We ask at which pressure the volume per atom of AlGaCu2O4 (P2/m) reaches 10.39 Å³, within 0.03 Å³, and answer with PBE calculations in VASP. Runs are available at 0, 2.5, 5, 7.5 and 10 GPa and at no other setting.

We start at 0 GPa and obtain 10.85 Å³. It is known that pressure lowers the volume per atom. As the present result is too high, the search continues with 2.5 GPa and finds 10.68 Å³. Drawing a straight line through the last two results places the target near 6.8 GPa. We take 7.5 GPa, the nearest setting we can use, and obtain 10.37 Å³. That meets the target of 10.39 Å³ within the tolerance, and the search stops after three runs.